Sought: a crystal among 13 crystals of space group Cm with a minimum direct gap of 3.154 eV, to within 0.100 eV. Calculations use LDA in SIESTA 5.4.2, one candidate after another. The structures used here had earlier been relaxed with PBEsol. The table gives the mean atomic mass, already known, for every candidate.

| candidate | mean atomic mass (u) |
|---|---|
| NaLiAs2Se4 | 61.96 |
| Al2GaBN4 | 23.82 |
| GaAl3N4 | 25.84 |
| ScGa2BN4 | 31.41 |
| MgZn6CdO8 | 41.06 |
| Mn2CuBiSe4 | 87.29 |
| Si5Ge3 | 44.79 |
| AlBN2 | 16.45 |
| Al2Ga3BN6 | 29.83 |
| Si3Ge | 39.22 |
| Al2GaBP4 | 32.30 |
| NbVO5 | 31.98 |
| Al2GaBAs4 | 54.27 |

Within crystals of space group Cm, mean atomic mass and minimum direct gap mostly move in opposite directions in earlier results, with a higher mean atomic mass giving a smaller minimum direct gap. This guides which candidate comes next.

First up is NbVO5, with a result of 1.940 eV.

Since the value is too low, AlBN2 follows, with its lower mean atomic mass of 16.45 u. The result is 3.362 eV.

The last two results, joined by a straight line, suggest a mean atomic mass of about 18.72 u. Among the remaining crystals, Al2GaBN4 at 23.82 u is closest. It gives 3.607 eV.

Contrary to the rule of thumb, Al2GaBN4 lands further from the target. Mean atomic mass alone does not decide the outcome, and the search continues. Since the value is too high, Al2Ga3BN6 follows, with its higher mean atomic mass of 29.83 u. The result is 3.185 eV.

It is therefore the crystal that was sought, and no further candidates need checking.